We have 12 crystals of two elements. We want one whose density is 4.258 g/cm³, give or take 0.500 g/cm³. The density comes from r2SCAN calculations in the unnamed code, one crystal after another. Known in advance: the mean atomic mass of each candidate. Here it is:

```
candidate    structure  mean atomic mass (u)
YS2               C2/m                 51.01
AgSi2           I4/mcm                 54.68
LuAu2      cubic Laves                189.64
Nb2S5             C2/m                 49.44
TaW3              R-3m                183.12
Li2Mg      cubic Laves                 12.73
TaAl2             Cmmm                 78.30
ZnSe         rock salt                 72.18
AuGe4             Ccce                 97.50
RhP2            P2_1/c                 54.95
MnS               R-3m                 43.50
CuI        zinc blende                 95.22
```

For crystals of two elements, a higher mean atomic mass mostly means a higher density. We use this to choose the next candidate.

We start with AuGe4. The result is 8.495 g/cm³. This is too high. So the next crystal should have a lower mean atomic mass. We take AgSi2, with mean atomic mass 54.68 u. It gives 5.322 g/cm³. A straight line through the last two results reaches the target at a mean atomic mass near 40.32 u. The closest candidate still left is MnS (43.50 u), which gives 4.186 g/cm³. So this is the crystal we were looking for.